We look for the thickness of a film with (10-10) faces that brings the density of states near the Fermi level of Ta2N (P-31m) to 0.46 states/eV per atom, allowing a deviation of 0.01 states/eV per atom. The runs are r2SCAN calculations carried out in the unnamed code. All structures had been relaxed with PBEsol before the properties were calculated with a different method. Here the available settings are 4.6, 9.1, 13.7 and 18.2 Å, and results exist for no others.

Starting at 4.6 Å, the result is 0.70 states/eV per atom. We started at one end of the available settings, and the value there is too high. Only the settings on the opposite side can help, so the next run uses 9.1 Å and yields 0.62 states/eV per atom. We are closer but not yet there, so the next run goes further, to 13.7 Å, and gives 0.52 states/eV per atom. The value moved the right way but not far enough. A run further on, at 18.2 Å, gives 0.46 states/eV per atom. This meets the target of 0.46 states/eV per atom within the tolerance, which ends the search.